The minimum direct gap of BaCaTi2O6 (P4/mmm) as a function of biaxial strain in the (001) plane

The aim is to find the biaxial strain in the (001) plane at which the minimum direct gap of BaCaTi2O6 (P4/mmm) reaches 2.087 eV, within 0.006 eV. This is determined by a series of PBEsol calculations in CP2K 2026.2. Within this study, a crystal can be evaluated at -1.5, 0, +1.5 and +3 % only.

Starting at 0 %, one obtains 2.060 eV. As the result falls short of the target and its dependence on the setting is not yet known, a second point is taken at +3 %, which gives 1.970 eV. A straight line through the last two results reaches the target at about -0.9 %. The nearest available setting, -1.5 %, gives 2.085 eV. The target of 2.087 eV is thereby met within the tolerance, and the search stops here.